For GdScO3 (Pnma), we searched for the share of Gd replaced by Y at which the volume per atom equals 12.386 Å³ to within 0.010 Å³, using r2SCAN as implemented in the unnamed code. Only the settings 0, 25, 50, 75 and 100 % are accessible in these calculations.

We started at 0 %, which gives 12.513 Å³.

Because the first run was made at an extreme setting and its value came out too high, the search can move in one direction only. With 50 %, the result is 12.382 Å³.

The result falls within the tolerance, which completes the search after two runs.

Interpolation between the runs suggests that the value equals 12.386 Å³ at about 48.5 %.